Here is a search problem. Which of these 13 crystals that contain indium has a band gap of 1.64 eV to within 0.10 eV? We answer it with ABINIT 10.8.3 at the G0W0@PBE level, one candidate after another. Keep in mind that the geometries come from an earlier relaxation with PBEsol.

The table below gives the mean atomic mass of each candidate, which is known beforehand.

```
candidate,mean atomic mass (u)
Al2InAs2P (Cm),58
Al2InP3 (P3m1),44
AlIn2As3 (P3m1),80
CsInBrCl (P4mm),91
NaInBrCl (P4mm),63
YInO3 (P3m1),50
RbCaInP2 (P-4m2),60
Al2InN3 (P-3m1),35
AlIn2AsP2 (P3m1),66
InBr (Cmcm),97
NbInO4 (P-4m2),45
YScInN3 (P3m1),48
InF3 (ReO3 type),43
```

Among crystals that contain indium, a higher mean atomic mass has mostly gone with a smaller band gap in earlier results, which tells us where to look. Our first calculation is for AlIn2As3, and it gives a band gap of 0.66 eV. This is too low, so a crystal with a lower mean atomic mass is chosen next: NaInBrCl, with a mean atomic mass of 63 u. It gives 3.40 eV. That's above the target. Next is AlIn2AsP2, whose mean atomic mass is higher at 66 u, and it gives 1.69 eV. The result is close enough, so the search can stop here with this crystal.